### Searching crystals of space group R-3m for a given bulk modulus

Consider 14 crystals of space group R-3m. Using PET-MAD-S 1.6 in UPET, we calculate the bulk modulus candidate by candidate until one reaches 85 GPa within 8 GPa. The mean nearest-neighbour distance of every candidate is already known from earlier calculations, and the values are collected in the following table.

| candidate | mean nearest-neighbour distance (Å) |
|---|---|
| Sc2GeS | 2.684 |
| Zr3Si3N8 | 1.893 |
| ScHfH4 | 2.034 |
| GaInN2 | 2.190 |
| La2CF | 2.664 |
| In2TeS | 2.927 |
| YSc2Al2N5 | 2.173 |
| ZnSnSe2 | 2.769 |
| Ta3NbC4 | 2.229 |
| Si3Pb3N8 | 1.922 |
| BaPbCl2F2 | 2.827 |
| Nb3N2 | 2.191 |
| LiAg4Sb2 | 2.848 |
| HfZn3Ga3 | 2.768 |

Earlier results for crystals of space group R-3m show that mean nearest-neighbour distance and bulk modulus mostly move in opposite directions, so that a larger mean nearest-neighbour distance tends to go with a smaller value of bulk modulus. We use this to guide the choice among the candidates.

For BaPbCl2F2, our first candidate, the result is 36 GPa. That falls short, so we pick a candidate with a smaller mean nearest-neighbour distance, namely Sc2GeS (2.684 Å), which yields 80 GPa. This is the crystal we were looking for, and it took two runs to find it.